### ZnCdO2 (R3m): finding the biaxial strain in the (0001) plane that gives the wanted in-plane stress

For ZnCdO2 (R3m), which biaxial strain in the (0001) plane gives an in-plane stress of 1.137 GPa? A result within 0.200 GPa counts. We find out with PBEsol in VASP 6.6.1. Pick from -1, -0.5, +0.5 and +1 %. Those are the only settings we can run.

At +1 %, the first run gives 1.554 GPa. The last value was too high. Since more stretching needs more tensile stress, the right move is toward +0.5 %. The result there is 0.779 GPa. The settings +0.5 % and +1 % are neighbours, and the target of 1.137 GPa lies between their results. Neither result is within the tolerance, though. The closest is +0.5 %, with 0.779 GPa. A straight line between the two results reaches the target at about +0.73 %.